CaSO4 (Cmcm): finding the biaxial strain in the (010) plane that gives a target density

This section finds the biaxial strain in the (010) plane that gives CaSO4 (Cmcm) a density of 3.05 g/cm³, within 0.01 g/cm³. All runs used PBEsol as implemented in VASP. Only -4.5, -3, -1.5 and 0 % are available as settings for the runs.

We started at -4.5 %. This gives 3.19 g/cm³. It is known that stretching a crystal usually lowers its density. The result so far was too high, so the next setting was -1.5 %. This gave 3.05 g/cm³. This is within the tolerance, and the search ends.